# Picking one of the elemental crystals by its longitudinal speed of sound

Here the question is which crystal among 10 elemental crystals reaches a longitudinal speed of sound of 3.424 km/s, within 0.100 km/s. We calculate the longitudinal speed of sound candidate by candidate with LDA in Quantum ESPRESSO 7.5.

For every candidate the mean nearest-neighbour distance is known from earlier calculations, and the table below summarises these values.

| candidate | structure | mean nearest-neighbour distance (Å) |
|---|---|---|
| Nb | bcc | 2.811 |
| Co | fcc | 2.423 |
| Pb | fcc | 3.445 |
| C | diamond | 1.529 |
| W | bcc | 2.712 |
| Ti | fcc | 2.831 |
| Pd | fcc | 2.719 |
| Te | P3_121 | 2.924 |
| Ge | P4_2/mnm | 2.432 |
| V | bcc | 2.535 |

Earlier results for elemental crystals show that those with a larger mean nearest-neighbour distance mostly have a lower longitudinal speed of sound, and we use this to guide the choice of candidates.

We begin the search with Nb, obtaining a longitudinal speed of sound of 4.883 km/s.

Too high. A crystal with a larger mean nearest-neighbour distance should bring us closer, so we try Te with 2.924 Å, which gives 3.424 km/s.

The search among the crystals is complete, since this one meets the target of 3.424 km/s.